The thickness of a film with (001) faces at which IrW (Pmma) attains a given density of states near the Fermi level

To determine the thickness of a film with (001) faces at which IrW (Pmma) attains a density of states near the Fermi level of 0.867 states/eV per atom, within 0.010 states/eV per atom, a series of LDA calculations was carried out in VASP. The underlying structures are those obtained from an earlier relaxation with r2SCAN. Only the settings 4.8, 9.6, 14.4 and 19.2 Å can be examined, as the runs are restricted to these values.

The value obtained at 19.2 Å, the starting point, is 0.737 states/eV per atom. With the first run placed at one end of the range of settings and its result too low, the remaining candidates all lay on one side, and the following run, at 14.4 Å, gave 0.805 states/eV per atom.

Continuing in the same direction, the calculation at 9.6 Å gives 0.861 states/eV per atom. That result falls within the tolerance, which brought the search to an end.